**Finding the biaxial strain in the (001) plane that gives ZrTiSi2 (Pmn2_1) the strain normal to the plane we want**

Suppose we want the strain normal to the plane of ZrTiSi2 (Pmn2_1) to be 0.55 %, give or take 0.05 %. What biaxial strain in the (001) plane is needed? Calculations with PBE, using VASP 6.6.1, will tell us. We are limited to a fixed set of settings here, namely -1, -0.5, +0.5 and +1 %, so no other values can be chosen.

A first run at +1 % returns −0.50 %. So far the value is too low. Since a crystal that is stretched in a plane usually gets thinner across it, the next setting to try is −0.5 %, which gives 0.26 %. If we draw a straight line through the last two results, it meets the target at roughly −1.07 %. We therefore run at −1 %, the closest available setting, and get 0.52 %. This lies within the tolerance, so the search is finished after three runs.